**Solution: picking one of the crystals of space group P3m1 with a set volume per atom**

Problem: which of 15 crystals of space group P3m1 has a volume per atom of 27.867 Å³, within 0.700 Å³? The volume per atom is calculated with PET-OMat-S in UPET, one candidate at a time. The table gives the known mean atomic mass of the candidates:

```
candidate    mean atomic mass (u)
Co6Pt2SiGe3                 82.48
Hg3SeS2                    124.14
AuGe2SbTe5                 122.44
B3SbAs2                     50.67
TaSnPbC                    129.72
InCuSn                      99.03
ZrHfGeSe6                   90.69
MgCuO2                      29.96
Na2Li2SeS3                  29.38
Hg4Se3S                    133.92
ScAlP2                      33.47
Fe3Co10Pt                   68.00
TaNbSi2C4                   47.26
V3Ga2WC2                    62.52
MgZn3Te4                    91.36
```

Among crystals of space group P3m1, a higher mean atomic mass has mostly gone with a larger volume per atom in earlier results, so the search uses this as a guide.

Candidate one, ScAlP2, has a volume per atom of 23.508 Å³. Too low. Next is B3SbAs2, chosen for its higher mean atomic mass of 50.67 u, and it gives 15.471 Å³. The result for B3SbAs2 moved away from the target, against the rule of thumb, so mean atomic mass is not all that counts. The search continues. To bring the value up, AuGe2SbTe5 is taken next, since its mean atomic mass is higher (122.44 u). The result is 28.127 Å³. That matches the target of 27.867 Å³, and the search stops after three runs.